Which of 13 crystals of space group R-3m has a mean nearest-neighbour distance of 2.59 Å, within 0.04 Å? The mean nearest-neighbour distance is calculated with PBE+D3(BJ) in VASP, one candidate at a time. Each candidate comes with a known mean atomic mass, listed below.

\begin{tabular}{lr}
\hline
candidate & mean atomic mass (u) \\
\hline
FeNiO4 & 30 \\
MgAl2S4 & 30 \\
Cd2I3Cl & 107 \\
GeBi2I2 & 149 \\
Li2TiWF12 & 30 \\
Ga2Se3 & 75 \\
MnBi2Te2Se2 & 127 \\
BiSbSe3 & 114 \\
Sc2In2Te3 & 100 \\
NiI2 & 104 \\
In2S3 & 65 \\
Ba2C & 96 \\
As & 75 \\
\hline
\end{tabular}

The choice is guided by earlier results for crystals of space group R-3m: where the mean atomic mass is higher, the mean nearest-neighbour distance is mostly larger as well. The first candidate is BiSbSe3, with a mean nearest-neighbour distance of 2.87 Å. The value is too high, so Ba2C is tried next for its lower mean atomic mass of 96 u. It gives 2.81 Å. This is more than the target, which points toward a lower mean atomic mass. Ga2Se3, with 75 u, gives 2.55 Å. The search therefore ends here with the crystal sought.